Among 13 crystals that contain bromine, a crystal with a band gap of 2.925 eV, within 0.100 eV, was sought. Candidates were calculated one after another using LDA in VASP. Values of formation energy for each candidate, taken from earlier calculations, were as follows.

```
candidate         structure  formation energy (eV/atom)
VBiP2Br2              P-6m2                     -0.4182
Ca4SiIBr3             P-43m                     -1.3528
CsPbBr3              I4/mcm                     -1.5369
CsPbBr3    cubic perovskite                     -1.5029
Cs2ZrI5Br              I4mm                     -1.6806
Na4BrCl3               Pmmm                     -1.7889
CsCdI2Br               Fmmm                     -1.2950
Ba2Br2O                Ibam                     -2.7884
CsPbBr3                Amm2                     -1.5342
Co2IBr3               P-6m2                     -0.2402
Zn2SbBr                P3m1                     -0.2392
Cu2PBrN2              P-6m2                      0.4700
Zn2AsBr                P3m1                     -0.3777
```

For crystals that contain bromine, earlier results indicated that band gap mostly fell as formation energy rose, with a higher formation energy giving a smaller band gap. Candidates were chosen accordingly.

The search began with Zn2SbBr, whose band gap came out as 0.000 eV. The result was below the target, so the next candidate had a lower formation energy. This was Ba2Br2O (-2.7884 eV/atom), which gave 2.873 eV. This crystal was accepted as the one sought, which ended the search.